This workflow looks for the strain along [010] under uniaxial stress that brings the volume per atom of Mo4Te3S5 (Pm) to 20.005 Å³, allowing a deviation of 0.020 Å³, and answers the question with PBE+D3(BJ) calculations in GPAW 26.7.0. The available settings are 0, +1, +2 and +3 %, and runs at any other setting are not possible.

Starting at +1 %, the workflow obtains 19.891 Å³. It is known that stretching a crystal usually gives it more volume. With the value so far too low, the workflow continues on the side this indicates and calculates +3 %, which yields 20.126 Å³. A linear estimate based on the last two runs gives about +2.0 %, and the run at the nearest available setting, +2 %, results in 20.011 Å³. The result is within the tolerance, so the workflow accepts it and stops the search.